### A search among crystals that contain carbon for a chosen shear modulus

The task: among 17 crystals that contain carbon, find one with a shear modulus of 32 GPa, within 5 GPa. Each candidate is calculated in turn with PET-MAD-S 1.6 in UPET.

Earlier calculations give the formation energy of each candidate. The table lists them.

| candidate | structure | formation energy (eV/atom) |
|---|---|---|
| Zr3HfSi4C8 | Cm | -0.166 |
| ZrHfMo2C4 | C2/m | -0.545 |
| NbWC2 | P4/mmm | -0.215 |
| Ge3Sn4C | P-43m | 0.329 |
| GaIn3Tl4C6 | Pm | 1.176 |
| HfTi2CN2 | P3m1 | -1.695 |
| Hf2TaCN2 | Pm | -1.491 |
| TiWCN | Cm | -0.768 |
| Ge4Sn2Pb3C | R3m | 0.445 |
| TaNb6C7 | P-6m2 | -0.338 |
| TaNbWC3 | I4mm | -0.400 |
| Si6GeSn3C2 | P3 | 0.228 |
| Si4PbC5 | I-4 | 0.106 |
| TiNbGeC | R3m | -0.717 |
| Si2Ge3C5 | Cm | 0.284 |
| Hf2Nb2VC5 | R3m | -0.828 |
| Si6SnC9 | P3m1 | 0.468 |

A rule from earlier results applies to crystals that contain carbon. Those with a higher formation energy mostly have a lower shear modulus. So the formation energy guides the choice.

For Si4PbC5, the first candidate, the calculation gives 148 GPa. Too high. We move to a higher formation energy and pick Si6SnC9 (0.468 eV/atom). The result is 44 GPa. That is too high. So a crystal with a higher formation energy comes next: GaIn3Tl4C6, whose formation energy is 1.176 eV/atom. It gives 35 GPa. With 35 GPa, GaIn3Tl4C6 meets the target. In total, three runs were made.